## Which of the crystals of four elements meets a set effective electron mass

Among 10 crystals of four elements, we look for an effective electron mass of 0.34 mₑ within 0.06 mₑ. Candidates are run one after another with r2SCAN+rVV10 in VASP. Structural relaxation was done separately, with PBE.

Below, each candidate is listed with its band gap from earlier calculations.

| candidate | structure | band gap (eV) |
|---|---|---|
| LaScAl2O6 | I-42m | 3.464 |
| Ba2SrTi3O9 | P-3m1 | 2.110 |
| Cs4Ag2BiSb | Amm2 | 1.199 |
| Ba2ZrPbO6 | Fm-3m | 2.407 |
| Sc2ZrPbO6 | Pmn2_1 | 3.455 |
| ZnCd2Te2Se | P3m1 | 0.824 |
| LaScSb2O6 | R3m | 3.665 |
| K4Ag2BiSb | Amm2 | 1.288 |
| AlGa3InP5 | R3m | 1.496 |
| Zr2Rh2BiSb | R3m | 1.166 |

The choice is guided by earlier results for crystals of four elements: where the band gap is larger, the effective electron mass is mostly larger as well. A first run on LaScAl2O6 yields 1.31 mₑ. Above target, so we choose a smaller band gap. Ba2ZrPbO6 (2.407 eV) gives 0.37 mₑ. The search is therefore over: this crystal meets 0.34 mₑ.